The question was which pressure gave SrTiO3 (cubic perovskite) a minimum direct gap of 3.730 eV, within 0.004 eV. It was answered with calculations using G0W0@PBE in VASP. All structures used here had been relaxed beforehand with r2SCAN. Only the settings 0, 1.5, 3 and 4.5 GPa were available for the runs.

A first calculation was made at 0 GPa. The result was 3.627 eV.

The first run sat at one end of the range of settings and fell short of the target. With settings left on one side only, 3 GPa was chosen next. It gave 3.717 eV.

The previous step moved in the right direction without reaching the target, so the search continued at 4.5 GPa, which gave 3.728 eV.

This met the tolerance, and no further runs were needed. In total, three runs were made.